Calculations with LDA in CP2K are used to search 10 crystals that contain aluminium. The target is an elastic constant C13 of 36.53 GPa, with a tolerance of 2.00 GPa. One candidate is calculated at a time. For each candidate, the formation energy has already been calculated. We collect these values here.

| candidate | formation energy (eV/atom) |
|---|---|
| GaAlN2 (R-3m) | -0.98 |
| AlGaInP3 (P3m1) | -0.40 |
| Al2InSbAs2 (P3m1) | -0.26 |
| Al2InAsP2 (I-4m2) | -0.44 |
| AlGaInN3 (P3m1) | -0.83 |
| AlGaInAs3 (P3m1) | -0.32 |
| AlGaIn2Sb4 (R3m) | -0.12 |
| Al4As3P (P3m1) | -0.52 |
| Al2GaNi2 (P3m1) | -0.60 |
| Al3SbAs2 (P3m1) | -0.36 |

Earlier results suggest a rule that holds for crystals that contain aluminium. Where the formation energy is higher, the elastic constant C13 is mostly lower. We follow this rule in choosing candidates.

The first candidate is AlGaInN3. Its elastic constant C13 comes out as 93.65 GPa. Too high. We move to a higher formation energy and select AlGaIn2Sb4, with -0.12 eV/atom. There the value is 28.04 GPa. A straight line through the two latest results suggests a formation energy of about -0.21 eV/atom. Since Al2InSbAs2 lies nearest, at -0.26 eV/atom, it is calculated next. The value is 33.91 GPa. A straight line through the last two results puts the target at a formation energy of about -0.32 eV/atom. Of the remaining candidates, AlGaInAs3 comes nearest, at -0.32 eV/atom. It gives 36.20 GPa. The result matches the target of 36.53 GPa. This crystal is the one sought.